For Si3Sn9O16 (C222), the biaxial strain in the (001) plane is sought at which the mean nearest-neighbour distance comes to 1.9155 Å, with a tolerance of 0.0007 Å. The runs are r2SCAN calculations performed in the unnamed plane-wave code. The available runs are restricted to -3, -1.5, 0, +1.5 and +3 %, and no intermediate settings can be computed.

At 0 %, the first calculation yields 1.9132 Å. The current value is too low. It is known that stretching a crystal usually moves its atoms apart. The search therefore moves to +3 %, which yields 1.9199 Å. The straight line through the two most recent results meets the target at roughly +1.0 %. At +1.5 %, the nearest setting that can be used, the calculation gives 1.9169 Å. The search ends without a suitable setting. Although 1.9155 Å lies between the results for the adjacent settings 0 % and +1.5 %, both fall outside the tolerance. The nearer result is that for +1.5 %, 1.9169 Å, and a straight line between the two reaches the target at about +0.9 %.